# Setting the volume per atom of GaInAg2Se4 (I-4) by biaxial strain in the (110) plane

The task is to determine the biaxial strain in the (110) plane that brings the volume per atom of GaInAg2Se4 (I-4) to 26.434 Å³ within 0.060 Å³. All runs use PBEsol in GPAW 26.7.0. Only the settings -2.4, -1.2, 0, +1.2 and +2.4 % can be run.

Starting at 0 %, the calculation gives 25.831 Å³.

Stretching a crystal usually gives it more volume. With the value too low, this points to +2.4 % as the next setting. Result: 26.455 Å³. This is within tolerance of the target, and the search ends.